Among 11 crystals that contain lead, I searched for one whose shear modulus is 83.5 GPa to within 2.0 GPa. Each candidate was calculated separately with PBEsol in Quantum ESPRESSO 7.5.

The table below gives the mean nearest-neighbour distance of each candidate, taken from earlier calculations.

| candidate | structure | mean nearest-neighbour distance (Å) |
|---|---|---|
| CaPbF4 | P4/mmm | 2.411 |
| GePb | zinc blende | 2.737 |
| Ge3PbO8 | Immm | 1.916 |
| CaPbTe2 | P4/mmm | 3.187 |
| Sr3PbS4 | Pm-3m | 2.974 |
| Ti3PbB | Pm-3m | 2.329 |
| MgPb3Se4 | Pm-3m | 2.991 |
| Sr3PbTe4 | Pm-3m | 3.287 |
| Sr3PbSe4 | Pm-3m | 3.088 |
| SrPbSe2 | P4/mmm | 3.075 |
| La3Pb | Cu3Au type | 3.524 |

Earlier results for crystals that contain lead show that those with a larger mean nearest-neighbour distance mostly have a lower shear modulus. I use this to guide the choice.

I started with Sr3PbSe4 and obtained 27.5 GPa. The result is below the target. Next came Ti3PbB, with a smaller mean nearest-neighbour distance of 2.329 Å, which gave 83.1 GPa. With this result inside the tolerance, I have found the crystal, after two runs.